For SiO2 (rutile), the thickness of a film with (100) faces is sought at which the ionisation energy comes to 8.65 eV, with a tolerance of 0.02 eV. Each run uses PBEsol as implemented in GPAW 26.7.0. The available runs are restricted to the settings 4.2, 6.3, 8.4 and 10.5 Å.

At 10.5 Å, the first run yields 8.60 eV.

Because the initial run was made at the extreme setting and its value was too low, the search could continue in one direction only. At 8.4 Å the value is 8.66 eV.

With this result the target of 8.65 eV is met within the tolerance, and the search ends.